Finding which of the 10 films with (100) faces that contain copper has a maximum atomic spin moment of 0.66 μB, within 0.10 μB, meant calculating the candidates one after the other, which I did with PBEsol in Quantum ESPRESSO. For each candidate, the density of states near the Fermi level is known from earlier calculations. Here they are:

```
candidate      crystal structure                     film  DOS within 0.2 eV of the Fermi level (states/eV per atom)
Ni3Cu4(100)                 C2/m                    4.1 Å                                                      1.243
NiCu(100)                   C2/m                   13.6 Å                                                      1.070
Co2NiCu(100)              I4/mmm                    3.4 Å                                                      1.161
MnCu2Sn(100)                Ama2                    6.4 Å                                                      0.779
MnCuAs(100)               P4/nmm                    7.1 Å                                                      0.616
CoNiCu(100)                 C2/m                   18.3 Å                                                      1.035
CoCuAg2(100)                Ama2                    6.5 Å                                                      1.122
TiAl2Cu3(100)                  –  11 Å, Ti at the surface                                                      0.526
Mn3CuAs2(100)                  –   7 Å, Cu at the surface                                                      0.667
Ni2Cu(100)                I4/mmm                    4.9 Å                                                      1.621
```

In earlier results for films with (100) faces that contain copper, the ones with a higher density of states near the Fermi level mostly have a smaller maximum atomic spin moment, so I picked candidates with that in mind. I started with Co2NiCu(100), whose maximum atomic spin moment came out at 1.85 μB. This was too high, which called for a higher density of states near the Fermi level. I chose Ni2Cu(100) at 1.621 states/eV per atom, and the result was 0.68 μB. That makes this crystal the one being looked for, and the search stops here.